We look for the pressure that gives AlGa2InSb4 (Cm) a minimum direct gap of 0.83 eV, to within 0.02 eV, using mBJ in VASP 6.6.1. The structures come from an earlier relaxation with PBEsol, a different method from the one used here. We can run the calculations only at 0, 1.5, 3, 4.5 and 6 GPa.

The run at 0 GPa gives 0.59 eV.

The first run uses a setting at the edge of the range and falls short. With settings left on one side only, the search moves to 3 GPa, which yields 0.83 eV.

That is within the tolerance. The search takes two runs in total.